The task is to pick, from 10 films that contain oxygen, a crystal with a minimum direct gap of 3.727 eV within 0.100 eV. We calculate the minimum direct gap with PBE in CP2K, one candidate at a time.

The table below lists the mean nearest-neighbour distance of each candidate, taken from earlier calculations.

```
candidate      crystal structure    film  mean nearest-neighbour distance (Å)
HfSnO4(001)                 P2/c  10.6 Å                               2.0577
SiO2(0001)                P3_221   9.1 Å                               1.5985
Bi2SeO2(101)              I4/mmm  11.2 Å                               2.3951
ZrHfO4(001)               P2_1/c   8.0 Å                               2.0180
Ba2PbO4(001)              I4/mmm  20.1 Å                               2.3473
Y2Si2O7(110)                C2/m  10.7 Å                               1.7487
Y2Te2O(11-20)              P-6m2   4.0 Å                               2.6065
CaWO4(001)                I4_1/a   8.6 Å                               1.8956
SrO(001)               rock salt  13.0 Å                               2.5535
HfO2(010)                 Pca2_1   5.1 Å                               1.9862
```

Earlier results help here. Among films that contain oxygen, those whose mean nearest-neighbour distance is larger mostly have a minimum direct gap that is smaller, and this guides the choice.

For Y2Te2O(11-20), the first candidate, the result is 0.814 eV.

The value lies below the target, so the next candidate should have a smaller mean nearest-neighbour distance. We choose CaWO4(001) (1.8956 Å) and obtain 4.107 eV.

Following a straight line through the previous two results leads to a mean nearest-neighbour distance of about 1.9776 Å, so the next candidate is HfO2(010), at 1.9862 Å. It gives 3.751 eV.

This is the crystal that was sought, so the search ends here.